Share of Ti replaced by Hf as a control parameter for the maximum atomic spin moment of Ti3VO8 (Cm)

For Ti3VO8 (Cm), the share of Ti replaced by Hf is sought at which the maximum atomic spin moment comes to 1.117 μB, with a tolerance of 0.004 μB. The runs are PBE calculations performed in CP2K 2026.2. Calculations can be carried out only at 0, 33.3, 66.7 and 100 %.

The first run, at 0 %, gives 1.030 μB. The search began at an extreme of the available settings. The value obtained there was too low, which leaves only settings on one side. Of these, 66.7 % is taken next and gives 1.086 μB. The last step went in the right direction but not far enough. The next run, at 100 %, further along, gives 1.117 μB. The result is within the tolerance, so the search is complete after three runs.